Calculations with PBE+D3(BJ) in VASP are used to find the biaxial strain in the (0001) plane at which the mean nearest-neighbour distance of MgCl2 (R-3m) equals 2.526 Å within 0.002 Å. Runs are restricted to -1.2, 0, +1.2 and +2.4 %, and the search is confined to these settings.

A first run at 0 % yields 2.501 Å. It is known that stretching a crystal usually moves its atoms apart. Because the current value is too low, the next run used +1.2 % and obtained 2.513 Å. A linear estimate puts the target at roughly +2.5 %, so the next run is at +2.4 %, the closest setting. It gives 2.525 Å. That result is within the tolerance, and the search stops after three runs.

The following table gathers these runs in the order in which they were made.

| strain (%) | mean nearest-neighbour distance (Å) |
|---|---|
| 0 | 2.501 |
| 1.2 | 2.513 |
| 2.4 | 2.525 |